Using SIESTA with PBEsol, we searched for the thickness of a film with (100) faces that brought the work function of VO2 (rutile) to 5.73 eV, within a tolerance of 0.01 eV. Only the settings 4.5, 6.8, 9.1 and 11.3 Å were available for the calculations.

The first run, at 6.8 Å, gave 5.69 eV.

With the value below the target and only one run available, the direction was unknown. A second run at 11.3 Å gave 5.73 eV. The target of 5.73 eV was thus met within the tolerance, and no further runs were made.